### BeS (zinc blende): reaching a set volume per atom by adjusting strain along [111] under uniaxial stress

This part concerns BeS (zinc blende). Using PBEsol calculations in Quantum ESPRESSO, I search for the strain along [111] under uniaxial stress at which its volume per atom is 13.987 Å³, give or take 0.030 Å³. I can only run calculations at the following settings: -3, -1.5, 0, +1.5 and +3 %.

I started at -3 %, which gives 13.869 Å³. The value so far was too low. Since stretching a crystal usually gives it more volume, I moved to 0 %, on the side this points to, and obtained 14.142 Å³. Drawing a straight line through the last two results, I estimate the target at roughly -1.7 %. I ran the closest available setting, -1.5 %, and got 14.004 Å³. This meets the target within the tolerance, so I concluded the search after three runs.

Below is the full list of my runs up to this point, given in the order I ran them.

```
strain (%),volume per atom (Å³)
-3,13.869
0,14.142
-1.5,14.004
```